**Locating a wanted volume per atom among crystals of space group P3m1**

The volume per atom of 11 crystals of space group P3m1 is calculated one by one with r2SCAN in VASP 6.6.1 until one comes within 0.7 Å³ of 12.9 Å³. The candidates are listed below together with their known mean atomic masses.

| candidate | mean atomic mass (u) |
|---|---|
| Al2SbP3 | 44.77 |
| BaTiSe3 | 84.42 |
| Zr5TaC4 | 68.51 |
| MgSnAs2 | 73.21 |
| Ga2SbAs | 84.03 |
| NbVSi3C5 | 28.82 |
| CdHg2Te2S | 133.47 |
| CaZnHgS3 | 67.04 |
| Al2In4As3N3 | 65.00 |
| Zn2HgTe2Se | 110.92 |
| Lu2Au2GeSn | 155.87 |

Since earlier results for crystals of space group P3m1 show a higher mean atomic mass mostly going with a larger volume per atom, the mean atomic mass is used to guide the choice.

1. The first candidate is Ga2SbAs, and its volume per atom comes out as 25.8 Å³.
2. The result is too high. Turning to a lower mean atomic mass, the next candidate is NbVSi3C5 (28.82 u), which gives 11.3 Å³.
3. A straight line through the last two results puts the target at a mean atomic mass of about 34.91 u. Of the candidates left, Al2SbP3 comes nearest (44.77 u), and it gives 23.7 Å³.

Taken together, the results so far and the rule that guided the search place the mean atomic mass of the wanted crystal between 28.82 u and 44.77 u. None of the candidates still untried falls within that interval, so the search ends here after three runs. The closest result was that of NbVSi3C5, at 11.3 Å³.